Target maximum zone-centre phonon frequency without LO shift within a set of crystals that contain phosphorus

The aim is to find which of 11 crystals that contain phosphorus has a maximum zone-centre phonon frequency without LO shift of 361 cm⁻¹, to within 10 cm⁻¹. The maximum zone-centre phonon frequency without LO shift is calculated for one candidate at a time with SevenNet-l3i5 in SevenNet 0.13.0. The table below lists the known mean atomic mass of each candidate.

```
candidate          mean atomic mass (u)
Cu3Si2GeP6 (C2)                      42
Co2NiRhP2 (P-62m)                    57
Ga5AsP4 (R3m)                        55
Mg3Si2GeP6 (C2)                      32
ZrNiP (P-62m)                        60
Ta2Nb3P5 (C2/m)                      80
CdSnP2 (P-4m2)                       73
CaAg2P2 (I4/mmm)                     64
GaB2SbP2 (P3m1)                      46
Al2Ga4P3N3 (P3m1)                    39
Ga3Sb2P (Imm2)                       81
```

In earlier work on crystals that contain phosphorus, those with a higher mean atomic mass were mostly found to have a lower maximum zone-centre phonon frequency without LO shift. Candidates are picked with this in mind. Starting with GaB2SbP2 gives a maximum zone-centre phonon frequency without LO shift of 646 cm⁻¹. The result lies above the target. The next choice, Ga3Sb2P, has a higher mean atomic mass of 81 u and gives 311 cm⁻¹. Drawing a straight line through the two latest results gives a mean atomic mass of about 76 u. CdSnP2, with 73 u, is the nearest of those remaining and gives 291 cm⁻¹. The result for CdSnP2 moved away from the target, against the rule of thumb, so the mean atomic mass is evidently not the only factor. The search continues. With the value below the target, a candidate with a lower mean atomic mass is needed, and CaAg2P2 (64 u) gives 367 cm⁻¹. This crystal is therefore the one being looked for.